# A crystal with a chosen elastic constant C11 among crystals with the bcc structure

Among 12 crystals with the bcc structure, which one has an elastic constant C11 of 153.09 GPa to within 8.00 GPa? I find out by calculating candidates one by one with PET-OMat-S, in UPET 0.3.1. I list the volume per atom of each candidate as found in earlier calculations.

\begin{tabular}{lr}
\hline
candidate & volume per atom (Å³) \\
\hline
Cu & 11.84 \\
Rb & 90.23 \\
Nb & 18.29 \\
W & 16.17 \\
Fe & 11.39 \\
Ni & 10.83 \\
Mg & 22.65 \\
Ag & 17.91 \\
Mn & 11.31 \\
In & 27.66 \\
Li & 20.15 \\
Sn & 27.68 \\
\hline
\end{tabular}

In earlier results for crystals with the bcc structure, crystals with a larger volume per atom mostly had a lower elastic constant C11. I rely on this when picking the next candidate.

The first candidate is Sn, and its elastic constant C11 comes out as 28.22 GPa.

The result stays under the target, so the next candidate should have a smaller volume per atom. For Ni, with 10.83 Å³, I get 155.72 GPa.

The search is complete after two runs, since this is the crystal sought.